Setting the biaxial strain in the (0001) plane for a target minimum direct gap in GaN (wurtzite)

At which biaxial strain in the (0001) plane does the minimum direct gap of GaN (wurtzite) reach 3.02 eV, to within 0.02 eV? Calculations with G0W0@PBE in VASP answer the question. These calculations start from structures that had already been relaxed with PBEsol. The available runs cover 0, +0.8, +1.6 and +2.4 % and nothing in between.

We start at 0 % and obtain 3.13 eV. An extreme setting was tried first, and the result was too high. The settings on the far side of it do not exist, so the search turns to +1.6 %. This run gives 2.87 eV. A straight line through the last two runs reaches the target at about +0.68 %. The nearest available setting is +0.8 %, which gives 3.01 eV. This lies close enough to the target to end the search.